At which share of Cl replaced by I does the lattice parameter a of LiCl (rock salt) come to 5.236 Å, to within 0.050 Å? Calculations with r2SCAN in GPAW are used to find out. Settings other than 0, 12.5, 50, 87.5 and 100 % cannot be run.

At 87.5 %, the calculated value is 5.941 Å.
This is above the target. Since one run does not show which direction to take, a second run is made at 12.5 %. It gives 5.260 Å.
This meets the target of 5.236 Å within the tolerance, and the search stops here.